Mg4Ta2O9 (P-3c1): setting density by biaxial strain in the (11-20) plane

At which biaxial strain in the (11-20) plane does Mg4Ta2O9 (P-3c1) reach a density of 5.780 g/cm³, within 0.020 g/cm³? Runs with MACE-MPA-0 in MACE answer this. Only -2.4, -1.2, 0, +1.2 and +2.4 % are open for calculation.

The starting run, at 0 %, yields 5.970 g/cm³. As stretching a crystal usually lowers its density, a value that is too high calls for a step toward +2.4 %. That run gives 5.785 g/cm³. This is within tolerance of the target, so the search ends.